### Which thickness of a film with (110) faces gives ZnTe (zinc blende) the wanted ionisation energy

At which thickness of a film with (110) faces does the ionisation energy of ZnTe (zinc blende) reach 5.69 eV, within 0.01 eV? We answer this with HSE06 calculations in VASP 6.6.1. A relaxation with PBEsol precedes these calculations and supplies the crystal structures. The available runs cover 4.3, 8.6, 12.9 and 17.2 Å and no other settings.

We start at 4.3 Å and obtain 5.85 eV. The first run uses a setting at the end of the available range and gives a value that is too high. Only settings on one side remain, so the next run uses 8.6 Å, which gives 5.69 eV. With the result inside the tolerance around the target of 5.69 eV, the search finishes after two runs.